For CaCu2O2 (I4_1/amd), the biaxial strain in the (001) plane is sought at which the mean nearest-neighbour distance equals 1.928 Å to within 0.001 Å. The calculations employ PET-OMat-S+D3(BJ) and were run in UPET 0.3.1. Calculations can be carried out only at the following settings: -1, 0, +1 and +2 %.

The initial run was made at 0 % and produced 1.933 Å. The result lies above the target. Since one run alone does not indicate the direction of change, a further calculation was performed at +1 %. It gave 1.930 Å.

A linear estimate from the last two results places the target at about +1.7 %. The run was made at +2 %, the closest setting available, and yielded 1.928 Å. The tolerance is met, and the search is accordingly closed.

The table below gives the complete record of runs, arranged in the order in which they were made.

| strain (%) | mean nearest-neighbour distance (Å) |
|---|---|
| 0 | 1.933 |
| 1 | 1.930 |
| 2 | 1.928 |